This search looks for the share of P replaced by N at which GaP (zinc blende) reaches a density of 4.2 g/cm³, within 0.1 g/cm³. I ran the calculations with PBEsol in Quantum ESPRESSO. Calculations can be carried out at 0, 25, 50, 75 and 100 % and at no other setting.

At 75 %, the first result was 5.5 g/cm³.

With the value too high and only one run done, I chose 25 % as a probe. It gave 4.6 g/cm³.

A straight line through the last two runs reaches the target at about 3 %. The nearest available setting is 0 %, which gave 4.2 g/cm³.

The result lies within the tolerance of the target, so no further runs are needed.